Which of these 11 crystals that contain sulfur has a band gap of 2.4 eV, within 0.1 eV? We calculate the band gap one candidate at a time, using M06-SX in VASP. Before these calculations, the structures were relaxed with r2SCAN.

The search starts from the known mean atomic mass of each crystal, listed here.

```
candidate      structure  mean atomic mass (u)
PtS            rock salt                113.57
PtS             P4_2/mmc                113.57
Na2Al2SeS3            C2                 34.39
Al4SeC2S             I-4                 30.37
PtS             wurtzite                113.57
Ga4SeC2S             I-4                 51.74
PtS          zinc blende                113.57
Al2Au2SeS3            C2                 77.88
GaCuHg2Se3S           Cc                100.43
Mg6Si2SO            C2/m                 25.01
Au2Pd10SeS        I4/mmm                112.08
```

Guide for the choice: among crystals that contain sulfur, a higher mean atomic mass has mostly come with a smaller band gap in earlier results.

Run 1 is Au2Pd10SeS. The band gap comes out at 0.0 eV. Too low. Next is a crystal with a lower mean atomic mass: Ga4SeC2S, at 51.74 u. It gives 2.3 eV. That matches the target of 2.4 eV. This is the crystal sought.